Finding the thickness of a film with (001) faces that gives IrRu (Pmmn) the wanted mean nearest-neighbour distance

The task is to find out at which thickness of a film with (001) faces the mean nearest-neighbour distance of IrRu (Pmmn) equals 2.63 Å, within 0.01 Å, using calculations with PBE in VASP 6.6.1. One practical point before we go on: calculations can be done only at 4.7, 9.5, 14.2 and 19 Å.

Our first run is at 14.2 Å. It gives 2.65 Å. We are above the target, and one run is not enough to know the direction. So the next run is at 9.5 Å, and it gives 2.63 Å. This falls within the tolerance, so the search is finished.